Task: which of 10 lead-doped crystals has a substitution energy of 4.153 eV, within 0.200 eV? We calculate the substitution energy with r2SCAN in VASP 6.6.1, one candidate at a time. Earlier calculations give the distance to the site's neighbours of each candidate. The table lists them.

| candidate | crystal structure | defect | mean distance to neighbours (Å) |
|---|---|---|---|
| Ca2NbBiO6 | Amm2 | Pb-doped, cell of 40 atoms | 2.58 |
| Nb3In | Pm-3n | Pb-doped, cell of 32 atoms | 2.99 |
| NbAlWC | P6_3mc | Pb-doped, cell of 32 atoms | 2.98 |
| In3Bi3S8 | R-3m | Pb-doped, cell of 28 atoms | 2.96 |
| Al2GaCo3 | P4/mmm | Pb-doped, cell of 24 atoms | 2.58 |
| CdSnAs2 | I-42d | Pb-doped, cell of 32 atoms | 2.71 |
| LuAl3 | P6_3/mmc | Pb-doped, cell of 24 atoms | 3.04 |
| ScN | rock salt | Pb-doped, cell of 32 atoms | 2.33 |
| TaNb3P4 | C2 | Pb-doped, cell of 32 atoms | 2.72 |
| Mo3Sn | Pm-3n | Pb-doped, cell of 32 atoms | 2.88 |

We use a trend from earlier results. In lead-doped crystals, a larger distance to the site's neighbours usually comes with a lower substitution energy.

The search begins with Pb-doped CdSnAs2, which gives 0.550 eV. Too low. We move to a smaller distance to the site's neighbours and choose Pb-doped ScN, whose distance to the site's neighbours is 2.33 Å. The result is 7.660 eV. The result is too high, so we go to a larger distance to the site's neighbours. The next candidate is Pb-doped Ca2NbBiO6 (distance to the site's neighbours 2.58 Å). We get 4.105 eV. So this crystal is the one we wanted. We stop.